## Choosing the thickness of a film with (110) faces that gives InSb (zinc blende) a wanted minimum direct gap

This search concerns InSb (zinc blende) and its minimum direct gap. The target is 0.71 eV, with a tolerance of 0.03 eV. The setting to vary is the thickness of a film with (110) faces, and the runs use TPSS in VASP. All structures had already been relaxed with r2SCAN. This is a different method from the one used for the values. Runs can be carried out at 4.7, 7, 9.4 and 11.7 Å and at no other settings.

The first run is at 9.4 Å. It gives 0.89 eV.

The first value lies above the target. One run cannot tell which way to move. A second run at 4.7 Å gives 1.39 eV.

The last step went the wrong way. The next run is at 11.7 Å, on the other side. It gives 0.69 eV.

This is within the tolerance of the target. The search stops here.